Which biaxial strain in the (110) plane gives CuPN2 (I-42d) a mean nearest-neighbour distance of 1.740 Å, within 0.002 Å? Runs with r2SCAN in the unnamed code are used to find it. Runs are available only at -2.4, -1.6, -0.8 and 0 %.

The search starts at -0.8 %. The result is 1.751 Å.

The last result was too high. The next setting was chosen on the side indicated by a known effect. That effect is that stretching a crystal usually moves its atoms apart. With -2.4 %, the value is 1.735 Å.

A straight line through the last two results meets the target near -1.90 %. The run at -1.6 % gives 1.743 Å.

The result for -2.4 % lies on one side of 1.740 Å, and the result for -1.6 % lies on the other. No setting lies between -2.4 % and -1.6 %. Neither result is close enough. The nearer result belongs to -1.6 % and is 1.743 Å. A linear estimate for the target setting is about -1.90 %.